This experiment determines, with PBEsol in GPAW, the biaxial strain in its plane at which Al5Ga3Te4Se4 (single layer) has a band gap within 0.02 eV of 1.35 eV. Calculations can be carried out at the following settings only: -1.6, -0.8, 0, +0.8 and +1.6 %.

At 0 % the first result is 1.22 eV. The value falls short of the target, and one run does not show which way to go, so −1.6 % is tried next. It gives 1.05 eV.

The step went the wrong way, so the next run is at +0.8 %, on the other side. It gives 1.29 eV. Drawing a straight line through the two latest results puts the target near +1.40 %, so the next run is at +1.6 %. It gives 1.36 eV. That lies within the tolerance, and no further runs are needed.